This search looks for the share of As replaced by P that brings the Young's modulus of ScAs (rock salt) to 164.61 GPa within 1.00 GPa, using Quantum ESPRESSO 7.5 with PBEsol. Calculations are possible at 0, 25, 50, 75 and 100 %, and at no other settings.

To begin, we calculate at 0 %. The result is 142.19 GPa. With the first run at the end of the range already too low, every remaining candidate lies on one side. The workflow picks 25 % and obtains 147.51 GPa. Still short of the target after a step in the right direction. At 50 %, further along, the value is 153.06 GPa.

The direction is right and the step was too short. Going on to 100 %, we get 164.99 GPa. This meets the target within the tolerance. The search took four runs in total. For exactly 164.61 GPa, interpolation between the runs gives a setting of roughly 98.4 %.